### Search among films with (11-20) faces that contain nitrogen for a given electron affinity

Search among 11 films with (11-20) faces that contain nitrogen for an electron affinity of 2.52 eV, tolerance 0.10 eV. Each candidate run separately with HSE06 in VASP 6.6.1. Note on geometry. Relaxed earlier with r2SCAN, a different method.

Below is the band gap for every candidate, taken from earlier calculations.

| candidate | crystal structure | film | band gap (eV) |
|---|---|---|---|
| AlIn2P2N(11-20) | P3m1 | 3.8 Å | 2.769 |
| In3P2N(11-20) | P3m1 | 5.9 Å | 1.349 |
| CdSiSbN(11-20) | P3m1 | 7.8 Å | 1.778 |
| ScAlN2(11-20) | R3m | 11.5 Å | 2.886 |
| ScAl3N4(11-20) | P3m1 | 8.0 Å | 3.572 |
| ZnMoN2(11-20) | P6_3/mmc | 5.8 Å | 0.801 |
| Al2PN(11-20) | R3m | 8.7 Å | 1.521 |
| Li5NCl2(11-20) | R-3m | 7.2 Å | 2.539 |
| Al2In2P3N(11-20) | P3m1 | 9.6 Å | 1.565 |
| ScGaN2(11-20) | P3m1 | 8.4 Å | 2.840 |
| ZnGeN2(11-20) | R3m | 6.4 Å | 1.824 |

We pick using a trend seen before in films with (11-20) faces that contain nitrogen. Those with a larger band gap mostly have a smaller electron affinity. The trend is not assumed beyond films with (11-20) faces that contain nitrogen.

Began with Al2PN(11-20), which gives 3.92 eV. The value is too high. With a larger band gap of 2.769 eV, AlIn2P2N(11-20) is next and gives 3.38 eV. Too high. Next comes ScAlN2(11-20), whose band gap is larger at 2.886 eV. Its result is 1.86 eV. Too low a result points to a smaller band gap, and ScGaN2(11-20), at 2.840 eV, is calculated next, yielding 2.11 eV. Search stopped. The results so far and the search rule say the wanted crystal should have a band gap between 2.769 eV and 2.840 eV. No untried candidate falls in that range. Closest result: ScGaN2(11-20), with 2.11 eV.